We want to know the biaxial strain in the (0001) plane at which Ti3Cu2P6TeO24 (R3) has a mean nearest-neighbour distance of 1.6328 Å, to within 0.0005 Å. The runs below were done with PBEsol in the unnamed code. Results can be looked up for the settings -1.5, 0, +1.5 and +3 %, but not for any intermediate setting.

At +1.5 %, the first run gives 1.6284 Å. Given that the value is too low and that stretching a crystal usually moves its atoms apart, the appropriate next setting is +3 %. It yields 1.6326 Å. This meets the target within the tolerance. In total the search took two runs.